Which biaxial strain in the (0001) plane brings Ga4C3 (R-3m) to the wanted band gap

The question was at which biaxial strain in the (0001) plane the band gap of Ga4C3 (R-3m) reaches 0.42 eV, within 0.01 eV. I answered it with r2SCAN calculations in the unnamed plane-wave code. For the setting itself, the options are limited to -1.6, -0.8, 0, +0.8 and +1.6 %.

Starting at 0 %, the calculation gave 0.52 eV. Too high, but with only one run I couldn't tell which way to move. A second run at +1.6 % gave 0.61 eV. The last two runs, joined by a straight line, point to roughly −1.78 %. I used −1.6 %, the closest available, and it gave 0.39 eV. Drawing a straight line through the last two results puts the target near −1.16 %, so I went to the closest setting, −0.8 %, and got 0.46 eV. Neither of the adjacent settings −1.6 % and −0.8 % gets within the tolerance, although 0.42 eV lies between what they give. The best of them is −1.6 %, with 0.39 eV. By linear interpolation the target would be reached at about −1.26 %, which is not one of the available settings.